Among 13 crystals of space group Imm2, the one with a longitudinal speed of sound of 7.46 km/s, within 0.20 km/s, was sought. The longitudinal speed of sound was calculated for one candidate at a time with MACE-MPA-0 in MACE 0.3.16. The volume per atom of each candidate, as known from earlier calculations, is listed in the following table.

```
candidate    volume per atom (Å³)
LaYAl2O6                   10.844
CoNi2Si4Ge2                14.053
Si2N2O                     12.471
NaLaRu2O6                  12.040
Al2In3As5                  26.935
Ge9Sn                      24.416
Ga3In2As5                  26.106
MnCd4Te5                   36.023
HfTa2NbO8                  12.283
Co2NiCu                    11.176
CoNi2Si3Ge3                14.470
NbRhIr2O8                  11.420
SiC                        11.411
```

Earlier results for crystals of space group Imm2 show that those with a larger volume per atom mostly have a lower longitudinal speed of sound. This relation was used to guide the choice of candidates.

The first candidate is Al2In3As5, whose longitudinal speed of sound was calculated as 4.47 km/s.

Too low a result led to the choice of a crystal with a smaller volume per atom, namely CoNi2Si3Ge3 (14.470 Å³), which yielded 5.67 km/s.

As the value fell short of the target, LaYAl2O6, whose volume per atom is smaller at 10.844 Å³, was calculated next and gave 7.56 km/s.

The result matches the target of 7.46 km/s, and the search among the crystals was ended.